**Selecting among crystals of two elements by density**

Which of 11 crystals of two elements has a density of 7.41 g/cm³, within 0.30 g/cm³? The density is calculated with PBE0 in VASP 6.6.1, one candidate at a time. Known values of the mean atomic mass for all candidates are given below.

| candidate | structure | mean atomic mass (u) |
|---|---|---|
| InPd | CsCl type | 110.62 |
| NaCl | I4/mmm | 29.22 |
| NaF | rock salt | 20.99 |
| HfN | zinc blende | 96.25 |
| CsH | rock salt | 66.96 |
| SiO2 | P4_12_12 | 20.03 |
| GaF | zinc blende | 44.36 |
| SnO | CsCl type | 67.35 |
| MgO | zinc blende | 20.15 |
| AlRu | CsCl type | 64.03 |
| MoSe | rock salt | 87.46 |

Among crystals of two elements, a higher mean atomic mass has mostly gone with a higher density in earlier results. The search uses this to pick the next candidate. SiO2 comes first and gives a density of 2.33 g/cm³. The result falls short of the target. CsH, whose mean atomic mass is higher at 66.96 u, follows and gives 3.43 g/cm³. The target lies above this value, so InPd, at a higher mean atomic mass of 110.62 u, is calculated next: 10.49 g/cm³. A straight line through the last two results puts the target at a mean atomic mass of about 91.57 u. MoSe comes nearest among those left, at 87.46 u, and gives 8.53 g/cm³. The last two results, joined by a straight line, point to a mean atomic mass of about 74.23 u. SnO, at 67.35 u, is the closest left and gives 7.56 g/cm³. This crystal satisfies the target, and no further candidates are needed.